Sought is the one among 10 crystals of space group P-3m1 that contain iodine whose formation energy equals -0.76 eV/atom within 0.02 eV/atom. Each candidate is calculated in turn with PBE using CP2K.

Known values of volume per atom, from earlier calculations, are collected in the table below for all candidates.

<table>
<tr><th>candidate</th><th>volume per atom (Å³)</th></tr>
<tr><td>Cs2RbPb3I9</td><td>52.926</td></tr>
<tr><td>Cs2LiPb3I9</td><td>52.719</td></tr>
<tr><td>Sc3C2I</td><td>17.105</td></tr>
<tr><td>Cs2TiWI6</td><td>40.181</td></tr>
<tr><td>Na3ICl2</td><td>26.886</td></tr>
<tr><td>La3C2I</td><td>25.653</td></tr>
<tr><td>Lu3C2I</td><td>19.474</td></tr>
<tr><td>Cs2NaPb3I9</td><td>52.743</td></tr>
<tr><td>KTlI2</td><td>46.122</td></tr>
<tr><td>Cs2TlPb3I9</td><td>52.713</td></tr>
</table>

Among crystals of space group P-3m1 that contain iodine, a larger volume per atom has mostly gone with a lower formation energy in earlier results, and the search uses this as a guide.

A first calculation, for Cs2LiPb3I9, yields a formation energy of -1.03 eV/atom. For Cs2TiWI6, chosen for its smaller volume per atom of 40.181 Å³ after a result that was too low, the calculation gives -0.79 eV/atom. The next candidate, Na3ICl2, has a smaller volume per atom (26.886 Å³), as the last result was too low. It gives -1.71 eV/atom. Against the rule of thumb, Na3ICl2 moved the result away from the target. Clearly the volume per atom is not the only factor, and the search goes on. With the value below the target, Sc3C2I is tried next for its smaller volume per atom of 17.105 Å³. The result is -0.77 eV/atom. The target of -0.76 eV/atom is met within the tolerance by this crystal, and no further candidates are needed.